## Search over share of Fe replaced by Ni for a set volume per atom of FeO (rock salt)

Target: a volume per atom of 10.00 Å³ for FeO (rock salt), within 0.03 Å³. To get there, the share of Fe replaced by Ni is changed and each run is calculated in VASP with PBE. We can set up runs at 0, 25, 50, 75 and 100 % and at no other setting.

Run 1, at 25 %, yields 9.89 Å³. With the value below target, the next run goes to 0 % to see the trend. It gives 10.01 Å³. Result accepted: 0 % gives 10.01 Å³, close enough to 10.00 Å³, after two runs.